The target is a Fermi velocity of 8.19 ×10⁵ m/s for MnAu2 (I4/mmm), within 0.02 ×10⁵ m/s, and the setting to find is the biaxial strain in the (001) plane. The runs used vdW-DF-cx in SIESTA. The setup allows runs at 0, +0.8, +1.6 and +2.4 % and at no other settings.

The first setting is +2.4 %. The result is 7.87 ×10⁵ m/s. With the first run at the limit of the range giving a value that was too low, every remaining setting lies on one side of it. Next in line was +0.8 %, which gave 8.14 ×10⁵ m/s. Since the last step helped but not enough, the next setting is 0 %, which gives 8.26 ×10⁵ m/s. The search ends without a setting inside the tolerance. 0 % and +0.8 % are neighbours, and 8.19 ×10⁵ m/s falls between their results, yet both miss it. +0.8 % comes closest with 8.14 ×10⁵ m/s. Interpolating linearly between the two gives about +0.47 % for 8.19 ×10⁵ m/s.